Selecting among films with (11-20) faces by surface energy

The goal is a surface energy of 0.9 J/m², within 0.1 J/m², and the candidates are 12 films with (11-20) faces. Calculations with PET-OMat-S+D3(BJ) in UPET are done for one candidate at a time.

From earlier calculations, the mean nearest-neighbour distance is already known for each candidate. The values are as follows.

```
candidate         crystal structure    film  mean nearest-neighbour distance (Å)
Zn2SeS(11-20)                  P3m1   7.8 Å                               2.3228
InAlSb2(11-20)                  R3m   9.0 Å                               2.7108
AlN(11-20)                 wurtzite   7.8 Å                               1.8437
In4AsP2N(11-20)                 R3m  10.2 Å                               2.4079
CdHgS2(11-20)                  P3m1   6.2 Å                               2.4815
MgSiN2(11-20)                  P3m1   7.7 Å                               1.7728
GaAlP2(11-20)                   R3m   3.9 Å                               2.3047
LaLuO3(11-20)                  P3m1   3.7 Å                               2.1408
CaBe2As2(11-20)               P-3m1   3.9 Å                               2.3530
AlInAsP(11-20)                  R3m   8.1 Å                               2.4297
Zn5Te3S2(11-20)                 R3m   8.2 Å                               2.4216
Y2Ni2SiTe(11-20)                R3m   4.3 Å                               2.4474
```

Among films with (11-20) faces, a larger mean nearest-neighbour distance has mostly gone together with a lower surface energy in earlier results, and the search uses this to choose the next candidate.

First, Zn5Te3S2(11-20) is calculated, giving 0.4 J/m². That is too low. A candidate with a smaller mean nearest-neighbour distance is needed, so LaLuO3(11-20) (2.1408 Å) comes next and gives 1.2 J/m². A straight line through the last two results puts the target at a mean nearest-neighbour distance of about 2.2461 Å. Of the candidates left, GaAlP2(11-20) comes nearest, at 2.3047 Å, and it gives 0.9 J/m². The result lies within the tolerance, which makes this the crystal the search set out to find.